# A screen of crystals of space group R3m for a given density of states near the Fermi level

This record asks which of 10 crystals of space group R3m has a density of states near the Fermi level of 0.521 states/eV per atom, to within 0.020 states/eV per atom. The density of states near the Fermi level is calculated for one candidate at a time with revTPSS in VASP 6.6.1.

The table below lists the volume per atom of each candidate, taken from earlier calculations.

```
candidate  volume per atom (Å³)
HfTaSiC                    14.5
HfWSiC                     14.0
In5Sb4P                    33.2
In5Sb4As                   33.8
PtGeTeS                    19.8
ZrTaSiC                    14.8
TiRuCN                     10.0
Ge2SnPb                    30.6
TaGe2Sb                    20.2
TiTaSiC                    13.3
```

Earlier results for crystals of space group R3m show that those with a larger volume per atom mostly have a lower density of states near the Fermi level, and this guided the choice of candidates.

The search begins with In5Sb4As, whose density of states near the Fermi level comes out at 0.044 states/eV per atom.

To bring the value up, a candidate with a smaller volume per atom is needed. ZrTaSiC, whose volume per atom is 14.8 Å³, gives 0.596 states/eV per atom.

Draw a straight line through the last two results. It reaches the target near a volume per atom of 17.4 Å³. The closest remaining candidate is PtGeTeS (19.8 Å³), and it gives 0.515 states/eV per atom.

As this is close enough to the target of 0.521 states/eV per atom, no further crystals were examined.